Selection of a crystal with a given band gap from crystals of two elements

Among 12 crystals of two elements, one with a band gap of 2.4 eV ± 0.2 eV is to be found. WC calculations in PySCF are made for one candidate at a time. The crystal structures had been relaxed with PBE before these calculations. The candidates are listed with their known mean atomic mass.

| candidate | structure | mean atomic mass (u) |
|---|---|---|
| CaS | rock salt | 36 |
| LiBr | NiAs type | 43 |
| InP | wurtzite | 73 |
| Ge3Sn | P3m1 | 84 |
| AlN | zinc blende | 20 |
| NbMo | P4/mmm | 94 |
| HfC | P6_3mc | 95 |
| MgO | wurtzite | 20 |
| LiI | NiAs type | 67 |
| PdS2 | Pa-3 | 57 |
| HoTe | rock salt | 146 |
| SiGe | Pmm2 | 50 |

The candidates were chosen with the help of a trend seen in earlier results for crystals of two elements: where the mean atomic mass is higher, the band gap is mostly smaller.

The first candidate is AlN, for which 3.2 eV is obtained.

The result is above the target. CaS, whose mean atomic mass is higher (36 u), is calculated next, and 2.4 eV is obtained.

This crystal is therefore the one that was sought, and the search ends after two runs.